## BAs (zinc blende): finding the share of As replaced by N that gives a chosen shear modulus

The aim here is to find the share of As replaced by N that gives BAs (zinc blende) a shear modulus of 130 GPa, within 8 GPa. I ran the calculations with GFN1-xTB in tblite 0.8.0. The settings are limited to 0, 25, 50, 75 and 100 %, so any run has to use one of them.

The first run, at 75 %, gave 217 GPa. The value is too high, and one run alone does not show the direction. A second run at 100 % gave 359 GPa. Following a straight line through the last two runs leads to about 60 %. The nearest available setting, 50 %, gave 168 GPa. The last step went the right way but not far enough, so I went on to 0 %. It gave 129 GPa. Since this lies within the tolerance, no further runs were needed. The search took four runs in total.

Here is the complete list of runs, in the sequence in which I made them:

| share replaced (%) | shear modulus (GPa) |
|---|---|
| 75 | 217 |
| 100 | 359 |
| 50 | 168 |
| 0 | 129 |